For Zr3Si3N8 (P-6), the aim is a density of 3.973 g/cm³, within 0.009 g/cm³. The question is what biaxial strain in the (0001) plane gets there, and PBE calculations in VASP 6.6.1 answer it. The calculations can only be run at a fixed set of settings: -1.6, -0.8, 0, +0.8 and +1.6 %.

The search opens at 0 %, with a result of 4.021 g/cm³.

The result so far is too high, and physics points the way: stretching a crystal usually lowers its density. Moving accordingly to +0.8 % gives 3.976 g/cm³. That meets the target within the tolerance, so no further runs are needed.